**Setting the uniaxial stress of AlCuO2 (R-3m) by varying the strain along [0001] under uniaxial stress**

Using VASP 6.6.1 with LAK, runs at several settings were made to find the strain along [0001] under uniaxial stress at which the uniaxial stress of AlCuO2 (R-3m) is 11.1 GPa, within 1.0 GPa. Only the settings -2, -1, +1 and +2 % were available for the runs.

The first run, at -2 %, gives -11.2 GPa. Physics gives a clear hint here: more stretching needs more tensile stress. With the value too low, the next setting to try was +1 %, and it produced 5.5 GPa. A straight line through the last two runs reaches the target at about +2.0 %, so the next run was made at the nearest available setting, +2 %, which gives 10.8 GPa. That is within the tolerance, so this run concluded the search.